Sought is the biaxial strain in the (0001) plane at which Hf2WMo3N6 (P3m1) has a density of 12.08 g/cm³, within 0.02 g/cm³. Calculations with r2SCAN in VASP are used. Calculations can be carried out only at -2.25, -1.5, -0.75 and 0 %.

The first run, at 0 %, gives 11.94 g/cm³. It is known that stretching a crystal usually lowers its density. With the current value too low, -1.5 % was therefore chosen next, and 12.20 g/cm³ was obtained.

From a straight line through the last two results, the target is expected at about -0.81 %. The run at -0.75 %, the nearest possible, gives 12.07 g/cm³. This result lies within the tolerance of the target value, so no further runs were made.